With SevenNet-0 in SevenNet 0.13.0, the shear modulus of 10 crystals of space group Pm is calculated in turn to find one within 2.00 GPa of 13.82 GPa. Earlier calculations give the volume per atom of each candidate:

| candidate | volume per atom (Å³) |
|---|---|
| BaSr2PbHF7 | 18.00 |
| HfCo2Si4Ge | 14.94 |
| CoNiPd2Si2Ge2 | 14.12 |
| CuAg5Sn2 | 18.67 |
| Co3IrSi3Ge | 12.75 |
| Ni8SiGe7 | 13.45 |
| Ti2TaPd3SiGe2 | 15.74 |
| TaNbAsP | 17.01 |
| Ti3Co2NiSiGe2 | 13.59 |
| V2W2Si5Ge3 | 13.93 |

The choice is guided by earlier results for crystals of space group Pm: where the volume per atom is larger, values of shear modulus are mostly lower. The search starts with V2W2Si5Ge3: 67.74 GPa. The value is too high, so CuAg5Sn2 is tried next for its larger volume per atom of 18.67 Å³. It gives 11.41 GPa. The last two results, joined by a straight line, suggest a volume per atom of about 18.47 Å³. Among the rest, BaSr2PbHF7 (18.00 Å³) is nearest. It gives 23.62 GPa. The results so far and the rule that guided the search place the wanted volume per atom between 18.00 Å³ and 18.67 Å³, but no untried candidate falls in that range. The closest result, after three runs, was that of CuAg5Sn2, at 11.41 GPa.